We want to find, among 13 crystals of space group P31m that contain nitrogen, a crystal whose effective hole mass is 0.441 mₑ, allowing 0.020 mₑ. The effective hole mass is calculated for one candidate after another with PBEsol in VASP.

From earlier calculations we already know the band gap of every candidate. They are collected here.

```
candidate	band gap (eV)
AlGa3In2N6	1.231
AlGa2B3N6	3.682
Al6As5N	0.693
YSc3Al3In2N9	1.528
YSc3Ga3In2N9	1.793
Y2Sc3Al3InN9	0.961
AlGa9In2N12	1.454
Y5AlN6	1.589
Sc5AlN6	0.583
Al9GaIn2N12	2.030
AlIn2B3N6	1.964
Mg3SiGe2P3N3	1.419
Al5GaP2N4	0.925
```

Among crystals of space group P31m that contain nitrogen, a larger band gap has mostly gone with a larger effective hole mass in earlier results. We use this to decide which candidate to try. We start with YSc3Al3In2N9, which gives 0.773 mₑ. Since the value is too high, we pick a candidate with a smaller band gap. That is Sc5AlN6, at 0.583 eV, which yields 0.361 mₑ. Treating the last two results as lying on a straight line, we expect the target near a band gap of 0.766 eV. We take Al6As5N, whose band gap of 0.693 eV is closest, and get 0.299 mₑ. The result for Al6As5N moved away from the target, against the rule of thumb, so the band gap is not all that counts. We continue with the search. We are below the target, so we move to a larger band gap and take AlGa3In2N6 (1.231 eV). The result is 0.380 mₑ. Too low. The next candidate, AlGa9In2N12, has a larger band gap of 1.454 eV and gives 0.445 mₑ. This crystal satisfies the requirement, and we can stop after five runs.